For Mg2Ge (antifluorite), the thickness of a film with (111) faces is changed until the mean nearest-neighbour distance is 2.7184 Å, within 0.0005 Å. All runs are done with PBEsol in GPAW. Only the values 3.7, 7.3, 11 and 14.7 Å can be sampled in the calculations.

We start at 3.7 Å. The result is 2.7160 Å.

Run one used the outermost setting, and the value came out too low. The remaining settings are all on one side. The search moved to 11 Å. This run gave 2.7197 Å.

Since the target falls between the values at 3.7 Å and 11 Å, the next run is at 7.3 Å. It gives 2.7184 Å.

This value is close enough to the target. The search is complete after three runs.